At which biaxial strain in the (0001) plane does the density of HfTiS4 (P-3m1) reach 4.766 g/cm³, within 0.010 g/cm³? Calculations with optB88-vdW in VASP 6.6.1 answer this. The available settings are limited to -2, -1, 0, +1 and +2 %.

The search starts at +1 %, with a result of 4.622 g/cm³. The current value is too low. It is known that stretching a crystal usually lowers its density. The next setting is therefore 0 %, giving 4.693 g/cm³. Taking the last two runs as a straight line, the target falls at about -1.0 %. The closest setting available, -1 %, yields 4.766 g/cm³. The result is within the tolerance, and the search stops.